# Finding the strain along [111] under uniaxial stress at which Al2Ir (antifluorite) reaches the wanted uniaxial stress

The question here is at which strain along [111] under uniaxial stress the uniaxial stress of Al2Ir (antifluorite) reaches 3.19 GPa, within 0.30 GPa. I answered it with SCAN calculations in VASP. I should say that runs are possible at -2, -1, +1 and +2 % and at nothing in between.

Starting at -1 %, the result was -1.72 GPa.

Up to now the value is too low. It is known that more stretching needs more tensile stress. Following that, the search moves on to +2 %, where the result is 3.25 GPa. This result is close enough to 3.19 GPa, so no further runs are needed. The search took two runs in total.